**Finding a wanted formation energy among crystals of space group Pmm2**

Among 8 crystals of space group Pmm2, we look for a formation energy of -3.53 eV/atom, with a tolerance of 0.06 eV/atom. The formation energy is calculated with optB88-vdW in SIESTA 5.4.2, one crystal after another. Here are the mean nearest-neighbour distances of the candidates, from calculations done before.

```
candidate   mean nearest-neighbour distance (Å)
CoAg2Au                                    2.80
KLaTi2O6                                   2.10
Ag2AuIr                                    2.81
AlCu6Sn                                    2.58
Ti3NbSi2C2                                 2.29
CaZnCu4O6                                  1.97
Ni3Au3Sn2                                  2.68
AlIn5As4P2                                 2.57
```

In earlier results for crystals of space group Pmm2, a larger mean nearest-neighbour distance usually came with a higher formation energy. The search makes use of this.

The search begins with CoAg2Au. Its calculated formation energy is 0.28 eV/atom. This is too high, so we go to a crystal with a smaller mean nearest-neighbour distance: KLaTi2O6, whose mean nearest-neighbour distance is 2.10 Å. It gives -3.57 eV/atom. This is the crystal we were after, which ends the search after two runs.